Using VASP with PBEsol, I determine at which pressure the mean nearest-neighbour distance of Ta3VO10 (Pm) is 1.8518 Å, to within 0.0008 Å. The protocol allows runs at 0, 2.5, 5 and 10 GPa and at no other settings.

Run 1 is at 0 GPa. It gives 1.8579 Å.

The last run left the value too high. Given that pressure usually brings the atoms closer together, the next setting should be 5 GPa. With it I get 1.8522 Å.

With this the target is met, and I close the search after two runs.